### Which of the crystals that contain indium has the wanted band gap?

Using GPAW 26.7.0 with HSE06@PBE, candidates from 13 crystals that contain indium are calculated one by one until the band gap matches 4.46 eV within 0.10 eV. Structures were not relaxed with the method used here but earlier, with PBEsol. Each candidate's mean atomic mass is given below. It does not need to be calculated:

```
candidate	structure	mean atomic mass (u)
In2SnO5	Pnma	53.54
In2AsP	Pmn2_1	83.88
Al4GaInAs6	C222	61.83
NbInO4	C2/m	45.29
Al9Ga2InN12	P31m	27.72
RbInH4	I-4m2	34.05
InBO3	R-3c	34.73
AlInP2	R3m	50.94
Al2In3BN6	Cm	41.11
InPO4	I4_1/amd	34.96
Al3In2As5	C2	68.52
In3SbS3	R3c	80.34
Al2InB3N6	P31m	23.77
```

For crystals that contain indium, the mean atomic mass and the band gap mostly move in opposite directions in earlier results, with a higher mean atomic mass going with a smaller band gap. The choice below follows this.

The search begins with In2AsP, whose band gap is 0.83 eV. The result is too low, so the search moves to a lower mean atomic mass. For Al2In3BN6, with 41.11 u, the value is 2.02 eV. Since the result is too low, we pick a crystal with a lower mean atomic mass, namely Al2InB3N6 (23.77 u), and get 4.46 eV. That is within the tolerance, so this crystal is the answer, found after three runs.